Calculations with PET-OMAD-S in UPET are used to track down the share of In replaced by B at which the maximum zone-centre vibration frequency of InAs (zinc blende) comes to 228.0 cm⁻¹, allowing a margin of 30.0 cm⁻¹. Because runs can only be performed at 0, 25, 50, 75 and 100 %, the question comes down to choosing among these settings.

At 50 %, the opening run comes out at 565.9 cm⁻¹.

Too high, then. With just one result there is no telling which way to turn, so the search tries 75 % next and obtains 590.8 cm⁻¹.

Since the last step led in the wrong direction, the next calculation goes to the opposite side, at 0 %, and yields 208.8 cm⁻¹.

That falls inside the tolerance, which brings the search to a close.